# ZrTiO4 (I4_1md): setting the mean nearest-neighbour distance by changing the pressure

At which pressure does the mean nearest-neighbour distance of ZrTiO4 (I4_1md) reach 1.9583 Å, within 0.0010 Å? Calculations with PBEsol in VASP 6.6.1 answer this. Only the values 0, 3, 6, 9 and 12 GPa can be sampled in the calculations.

The search begins at 0 GPa, which gives 1.9648 Å. The last value was too high. It is known that pressure usually brings the atoms closer together. This points to 3 GPa as the next setting. The run gave 1.9576 Å. The value is within the tolerance. No further runs are needed. The search took two runs. The runs, interpolated, place an exact 1.9583 Å at about 2.71 GPa.